This search covered 9 crystals that contain zirconium and sought a minimum direct gap of 4.125 eV, within 0.080 eV. Each candidate was calculated individually with HSE06 using the unnamed code. All calculations used structures previously relaxed with LDA.

The mean atomic mass, already known for every candidate, is listed in the following table.

| candidate | mean atomic mass (u) |
|---|---|
| ZrHfO4 (P-4m2) | 56 |
| KLaZr2O6 (I-42m) | 46 |
| ZrTi3O8 (Cmmm) | 30 |
| ZrO2 (P4_2/nmc) | 41 |
| SrCaZrTiO6 (P-42c) | 36 |
| SrCaZrTiO6 (I-4) | 36 |
| ZrSiC2 (P6_3mc) | 36 |
| ZrSiGe2O8 (C2/m) | 33 |
| ZrTiO4 (I-4m2) | 34 |

Among crystals that contain zirconium, a higher mean atomic mass had mostly gone with a larger minimum direct gap in earlier results, and this was used to select the next candidate.

For SrCaZrTiO6 (P-42c), calculated first, the minimum direct gap came out as 4.446 eV. The value lay above the target, and the search moved to a lower mean atomic mass. The candidate ZrTiO4, with a mean atomic mass of 34 u, gave 4.158 eV. The calculation for ZrTiO4 gave 4.158 eV, which met the target of 4.125 eV. In total, two runs were needed.